We ask which of 15 crystals that contain lanthanum has a shear modulus of 12.4 GPa, within 3.0 GPa, and calculate the shear modulus one candidate at a time with r2SCAN in the unnamed plane-wave code. Previous calculations supply the formation energy for each candidate, listed here.

```
candidate     structure  formation energy (eV/atom)
La3YN             Pm-3m                       −0.56
LaMg7            P4/mmm                       −0.04
La5As4P            Immm                       −1.84
La4Pt4Bi3Sb       P-43m                       −1.20
LaIrGe           I4_1md                       −0.94
LaScIn2O6         P-6m2                       −2.49
AcLa7             Fm-3m                        0.01
LaH2           fluorite                       −0.74
Ac3La        Cu3Au type                        0.01
KLaSn2O6          Fm-3m                       −2.28
Ca3La3Pb2          R-3m                       −0.47
La2AsClF2          P4mm                       −3.15
La2Si3N4O3      P-42_1m                       −2.32
La3Te2S          I4/mmm                       −1.99
La3InN            Pm-3m                       −1.04
```

The choice follows a trend in earlier results for crystals that contain lanthanum: a higher formation energy usually comes with a lower shear modulus.

1. The first candidate is LaIrGe, and its shear modulus comes out as 27.7 GPa.
2. The result exceeds the target. We therefore pick Ca3La3Pb2, whose formation energy is higher at −0.47 eV/atom, and obtain 23.7 GPa.
3. Since the value lies above the target, we choose a higher formation energy and calculate LaMg7 (−0.04 eV/atom), which gives 25.6 GPa.
4. LaMg7 breaks the rule of thumb, since its result moves away from the target. Other factors besides the formation energy matter, so the search continues. Since the value lies above the target, we choose a higher formation energy and calculate AcLa7 (0.01 eV/atom), which gives 11.6 GPa.

It is the crystal the search is after, so no further candidate is checked.